# Exercise: screening films that contain aluminium by ionisation energy

Among 12 films that contain aluminium, one with an ionisation energy of 6.612 eV, within 0.100 eV, is to be found. Candidates are calculated one by one with MS2 in VASP 6.6.1. The structures were not relaxed with the same method: that step was done earlier with PBE. We start from known values. The band gap of each candidate has been calculated before, and the table shows the results.

```
candidate	crystal structure	film	band gap (eV)
AlGa2As3(11-20)	P3m1	8.1 Å	1.295
Al2GaAs3(010)	–	12 Å, As at the surface	1.316
AlSb(110)	zinc blende	8.8 Å	1.045
AlGaIn2As4(010)	Cm	6.3 Å	0.568
Al5As4P(11-20)	R3m	6.0 Å	0.568
Al2GaSbAs2(010)	–	12 Å, Sb at the surface	0.800
Sc2AlN3(10-10)	P-3m1	13.4 Å	1.018
ScAlO3(001)	Pnma	7.5 Å	3.898
AlN(10-10)	wurtzite	10.9 Å	2.840
Al2O3(100)	C2/m	17.4 Å	4.628
Al2B5N7(110)	–	9 Å, Al at the surface	0.428
AlBiO3(11-20)	R3c	10.8 Å	2.417
```

Among films that contain aluminium, a larger band gap mostly goes with a higher ionisation energy, according to earlier results. This helps us choose the next candidate. Our first choice is AlN(10-10), which gives 5.712 eV. The result is below the target. The next candidate should have a larger band gap, so we take ScAlO3(001) (3.898 eV) and obtain 6.588 eV. The result fits the target of 6.612 eV, so this is the crystal we wanted. In all, the search took two runs.